## Screening crystals that contain silicon for a target band gap

This search covers 15 crystals that contain silicon, and the aim is a band gap of 1.40 eV within 0.09 eV. Candidates are calculated one by one with r2SCAN in VASP 6.6.1. Before these calculations, all structures were relaxed with PBE+D3(BJ).

The table below lists the mean atomic mass, already known, for each candidate.

| candidate | structure | mean atomic mass (u) |
|---|---|---|
| ZnSiN2 | R3m | 30.37 |
| MgAl2SiO6 | P-3m1 | 20.23 |
| SiPbCl6 | P312 | 56.00 |
| SiGe2SnSe4S4 | Pm | 61.35 |
| SiGe3C4 | P3m1 | 36.75 |
| Zr2SiGeO8 | Pmm2 | 34.26 |
| ZnSiN2 | P-6m2 | 30.37 |
| MgZn2Si3N6 | Cm | 26.95 |
| HfSiSe | P4/nmm | 95.18 |
| ZrSiTe | P4/nmm | 82.30 |
| SiPbP2 | P3m1 | 74.31 |
| SiGeSe2S2 | P2_1/m | 53.80 |
| HfSiTe | P4/nmm | 111.39 |
| HfSiS | P4/nmm | 79.55 |
| SiPbCS | R3m | 69.84 |

For crystals that contain silicon, earlier results point to a link: a higher mean atomic mass usually comes with a smaller band gap. The search uses this as a guide.

The search opens with SiPbCS, which gives 0.72 eV.

Too low. Next comes SiGeSe2S2, whose mean atomic mass is lower, at 53.80 u, and its result is 0.00 eV.

The result for SiGeSe2S2 moved away from the target, against the rule of thumb, so the mean atomic mass is not all that counts. The search continues. Since the result is below the target, the next candidate has a lower mean atomic mass. The choice is MgAl2SiO6 (20.23 u), which gives 2.07 eV.

This is too high, so a crystal with a higher mean atomic mass is next: SiGe3C4, with 36.75 u. It gives 1.43 eV.

With this result, the crystal sought has been found.